### Which of the crystals that contain mercury has the wanted maximum zone-centre phonon frequency without LO shift

This search covers 11 crystals that contain mercury. The target maximum zone-centre phonon frequency without LO shift is 287.09 cm⁻¹, with a tolerance of 20.00 cm⁻¹. One candidate at a time is calculated with PBE, using the unnamed code. The table below gives the mean nearest-neighbour distance for each candidate. These values come from earlier calculations.

```
candidate	structure	mean nearest-neighbour distance (Å)
HgPd3C	Pm-3m	2.2721
HgSiN2	P3m1	1.8632
Ti2HgN2	P4mm	2.1007
Zn4Hg4SeS7	P3m1	2.4516
ZnHgSiSe4	I-4	2.3914
Ca3Hg2	P4/mbm	3.2492
Mn2HgSi	P4/mmm	2.5559
Hg2SnF6	P-31m	2.3656
Be3HgTe2S2	R3m	2.3259
CdHg2Te2Se	P3m1	2.7911
Cd3Hg2Se2S3	R3m	2.5989
```

We use a rule from earlier results for crystals that contain mercury. In these crystals, the maximum zone-centre phonon frequency without LO shift mostly falls as the mean nearest-neighbour distance rises. So a larger mean nearest-neighbour distance points to a lower maximum zone-centre phonon frequency without LO shift.

1. The search begins with HgPd3C, which gives 322.76 cm⁻¹.
2. The value is too high. We therefore choose a crystal with a larger mean nearest-neighbour distance. That crystal is Be3HgTe2S2, with 2.3259 Å. It gives 587.27 cm⁻¹.
3. Be3HgTe2S2 did not bring the value closer to the target. The rule of thumb fails in this case. So the mean nearest-neighbour distance does not settle everything. We go on with the search. Since the result is too high, the next candidate has a larger mean nearest-neighbour distance. It is CdHg2Te2Se, whose mean nearest-neighbour distance is 2.7911 Å. The calculation gives 147.91 cm⁻¹.
4. A linear estimate suggests a mean nearest-neighbour distance of about 2.6437 Å. No remaining candidate is closer to this than Cd3Hg2Se2S3, at 2.5989 Å. The calculation gives 267.62 cm⁻¹.

This value is close enough to 287.09 cm⁻¹. The search is complete after four runs.